### Search among crystals that contain scandium for a given formation energy

I want to find which of the 9 crystals that contain scandium reaches a formation energy of -0.2608 eV/atom, within 0.0400 eV/atom. To answer this I calculate one candidate at a time with PET-OMat-S in UPET 0.3.1.

I collected the volume per atom of the candidates from earlier calculations in the following table.

```
candidate,structure,volume per atom (Å³)
Sc2GaBBi4,P3m1,31.91
ScAl3Ga2N6,Cm,11.64
ScAlSb2,R3m,33.13
Y3ScPt4Bi4,P-43m,25.02
ScTlSe2,R-3m,26.58
ScAlGa2In2N6,Cm,13.40
ScZn2CuSe4,I-42m,24.20
Sc7GaN8,P2/m,11.35
Sc2Al2GaInN6,Cm,12.95
```

I picked the candidate using earlier results for crystals that contain scandium, where the formation energy is mostly higher when the volume per atom is larger.

1. First run: Y3ScPt4Bi4, giving -0.9812 eV/atom.
2. Since the result is below the target, I picked a crystal with a larger volume per atom: ScAlSb2, at 33.13 Å³. It gives -0.2472 eV/atom.

This crystal meets the criterion, so I stopped after two runs.